# Finding the biaxial strain in the (100) plane that gives SiO2 (C222_1) a chosen density

What biaxial strain in the (100) plane brings the density of SiO2 (C222_1) to 2.135 g/cm³? We accept anything within 0.010 g/cm³ and find it with RPBE calculations in SIESTA. The list of possible settings is short: 0, +1, +2 and +3 %. Nothing outside that list can be run.

A first run at 0 % gives 2.207 g/cm³. The value so far is too high. We know that stretching a crystal usually lowers its density, so the next setting should be on the side this points to. That is +1 %, and it gives 2.161 g/cm³. A straight line through the last two runs reaches the target at about +1.6 %. The nearest setting we can use is +2 %, and it gives 2.106 g/cm³. The target lies between the results for +1 % and +2 %, which are neighbouring settings, but neither result is within the tolerance. The closest is +1 %, with 2.161 g/cm³. A straight line between the two results reaches 2.135 g/cm³ at about +1.5 %.